I looked for the pressure that brings the mean nearest-neighbour distance of Pt (fcc) to 2.7661 Å, within 0.0020 Å, using r2SCAN in GPAW 26.7.0 and trying one setting after another. I should add that I can only run the calculations at 0, 4, 8 and 16 GPa and at nothing in between.

To begin with I tried 16 GPa, which gave 2.7440 Å. Since the value was too low and pressure usually brings the atoms closer together, the sensible next step was 4 GPa. It gave 2.7789 Å. A linear estimate from the last two runs gives roughly 8.4 GPa, and since 8 GPa is the nearest available setting, I ran that and obtained 2.7665 Å. Since this lies within the tolerance, the search was complete after three runs.

All of the runs described so far are listed below, from first to last.

<table>
<tr><th>pressure (GPa)</th><th>mean nearest-neighbour distance (Å)</th></tr>
<tr><td>16</td><td>2.7440</td></tr>
<tr><td>4</td><td>2.7789</td></tr>
<tr><td>8</td><td>2.7665</td></tr>
</table>